The linear thermal expansion coefficient at 300 K of Sr (fcc) is to be brought to 21.54 ×10⁻⁶/K, within 0.20 ×10⁻⁶/K, by varying the pressure. Each run is a PET-OMAD-S calculation in UPET. Only the settings 0, 0.5, 1 and 1.5 GPa are available for runs.

A first run at 0 GPa yields 23.60 ×10⁻⁶/K.

With the first run at the edge of the range already too high, the remaining candidates all lie on one side. The next is 0.5 GPa, with 21.58 ×10⁻⁶/K.

This lies within the tolerance of the target, so no further run is needed. Total: two runs.